**Determination of the pressure at which Sr2ZrHfO6 (P4/mmm) attains a specified density**

This record addresses the following question: at which pressure does the density of Sr2ZrHfO6 (P4/mmm) reach 6.643 g/cm³, within 0.010 g/cm³? The answer is determined by calculations with PET-MAD-S 1.6 in UPET 0.3.1. Results exist for the settings 0, 2, 4, 6 and 8 GPa only. Intermediate settings were not computed.

At 2 GPa, the initial calculation yields 6.455 g/cm³. As pressure raises the density, and the value obtained so far was too low, the search continued with 4 GPa. The result was 6.529 g/cm³.

On a straight line through the last two results, the target lies at approximately 7.1 GPa. At 8 GPa, the closest available setting, the value is 6.669 g/cm³. The results at 4 GPa and 8 GPa bracket the target. A run at the intermediate setting 6 GPa gives 6.600 g/cm³. The closest result, 6.669 g/cm³, was obtained with 8 GPa, but it is not within the tolerance. Neither is the result of the neighbouring setting. The two settings, 6 GPa and 8 GPa, give values on either side of 6.643 g/cm³, and a linear estimate places the target at approximately 7.2 GPa.